For ZrNiSn (half-Heusler), the thickness of a film with (110) faces is sought at which its surface energy comes to 1.908 J/m², within 0.010 J/m², by means of PBEsol calculations performed with GPAW. Calculations are available only at 4.3, 6.4, 8.6 and 10.7 Å, so the answer can be given only in terms of these settings.

The first run, at 6.4 Å, gives 2.101 J/m². This is too high, and a single run does not show in which direction the setting should move, so a second run is made at 8.6 Å, giving 2.102 J/m². Since the step went in the wrong direction, a run on the opposite side, at 4.3 Å, follows. It gives 1.908 J/m². No further calculation is required, as this result already lies within the tolerance.